Finding the biaxial strain in the (0001) plane that gives Ti3Ga (P6_3/mmc) a chosen mean nearest-neighbour distance

This example asks at which biaxial strain in the (0001) plane the mean nearest-neighbour distance of Ti3Ga (P6_3/mmc) equals 2.7642 Å, to within 0.0030 Å. We answer it by calculations in the unnamed plane-wave code with r2SCAN. Calculations are available only at the following settings: -1.5, -0.75, 0, +0.75 and +1.5 %.

The first run, at 0 %, gives 2.7813 Å. The value so far is too high. Since stretching a crystal usually moves its atoms apart, the next setting should lie on the side this indicates, so we try −1.5 %. It gives 2.7476 Å. From a straight line through the two most recent results, the target lies at about −0.76 %. So the next run is at −0.75 %, the nearest available setting. It gives 2.7661 Å. That is close enough to 2.7642 Å, and the search stops after three runs.

The runs described above are set out in the next table, in the same order in which they were carried out.

| strain (%) | mean nearest-neighbour distance (Å) |
|---|---|
| 0 | 2.7813 |
| −1.5 | 2.7476 |
| −0.75 | 2.7661 |